## Finding the biaxial strain in its plane at which GeSnS3 (single layer) reaches a given electron affinity

At what biaxial strain in its plane does the electron affinity of GeSnS3 (single layer) reach 3.71 eV, to within 0.01 eV? We answer this with calculations using r2SCAN in VASP. The setting cannot be varied freely here, because results can be obtained at 0, +1, +2 and +3 % and at no other values.

The first run, at 0 %, gives 3.58 eV.

The first run sat at the very edge of the available settings, and its value came out too low. That leaves only one direction in which to move, so the next run uses +2 %. The result is 3.71 eV. That is close enough to 3.71 eV to meet the tolerance, and the search is therefore finished.